**Screening crystals of space group Cm for a target band gap**

Using HSE06@PBE in GPAW 26.7.0, we calculate the band gap of 10 crystals of space group Cm one by one until we find a band gap of 1.2 eV within 0.1 eV. We did not relax the structures again, since they had already been relaxed with LDA.

Below is the mean atomic mass of each candidate, known before the search starts.

| candidate | mean atomic mass (u) |
|---|---|
| Bi5SbTe5Se4 | 141.37 |
| Al4Cd2Se5S3 | 58.84 |
| Cs2Zn2Sb2SeS5 | 73.28 |
| LiAsSe2 | 59.95 |
| Ga2Cd3SiO8 | 45.20 |
| Zn2CdHg2Te5 | 128.23 |
| Ga2Cd3SnO8 | 51.67 |
| Ga2Cd3GeO8 | 48.38 |
| Al2GaInO6 | 33.45 |
| GaInS3 | 56.14 |

For crystals of space group Cm, earlier results suggest a simple rule: a higher mean atomic mass usually means a smaller band gap. We let this rule steer the search. Our first candidate, Bi5SbTe5Se4, gives 0.3 eV. With the value too low, the next choice is Zn2CdHg2Te5, which has a lower mean atomic mass of 128.23 u and gives 1.2 eV. This is the crystal that meets the target of 1.2 eV, so the search is complete.